For Ga5In3As8 (Cm), the share of In replaced by Al is sought at which the lattice parameter c equals 14.2193 Å to within 0.0300 Å. The runs were made in MACE with MACE-MPA-0. Only the settings 0, 33.3, 66.7 and 100 % are available for the runs.

A first run was made at 33.3 %, giving 14.3710 Å. This value is too high, and from a single run the direction of the correction cannot be told, so a second run was made at 0 %. It gave 14.5348 Å.

Drawing a straight line through the last two results gives about 64 % for the target. At 66.7 %, the nearest setting available, 14.1984 Å was found. The tolerance is met, so the search is ended here.